We want to find the biaxial strain in the (0001) plane at which Si7Ge (R-3m) has a mean nearest-neighbour distance of 2.4715 Å, allowing 0.0004 Å either way. Each run is a calculation with LDA in SIESTA 5.4.2. Runs are available at 0, +0.8, +1.6 and +2.4 % and at no other settings.

To begin, we try 0 %. The result is 2.4622 Å. The result is too low, and stretching a crystal usually moves its atoms apart. Following that, we choose +1.6 % for the next run and obtain 2.4717 Å. This is within the tolerance of the target, so the search ends here after two runs. If we interpolate between our runs, the setting that gives exactly 2.4715 Å is about +1.566 %.